### Search over biaxial strain in its plane for a target electron affinity in MgCdH4O4 (single layer)

This search looks for the biaxial strain in its plane at which MgCdH4O4 (single layer) has an electron affinity of 1.39 eV, within 0.01 eV. Each run uses r2SCAN in VASP. Runs are available only at 0, +1, +2 and +4 %.

At 0 %, the first run gives 1.21 eV. The starting setting was the most extreme one available. Its value fell short of the target. Settings on the far side do not exist, so the search moved the other way. With +2 %, the value is 1.29 eV.

A straight line through the last two runs reaches the target at about +4.5 %. The nearest available setting is +4 %. It gives 1.39 eV. The search finished after three runs. The last result is within the tolerance.

Each run described above appears in the table below. The order is the order of computation.

```json
[
  {"strain (%)": 0, "electron affinity (eV)": 1.21},
  {"strain (%)": 2, "electron affinity (eV)": 1.29},
  {"strain (%)": 4, "electron affinity (eV)": 1.39}
]
```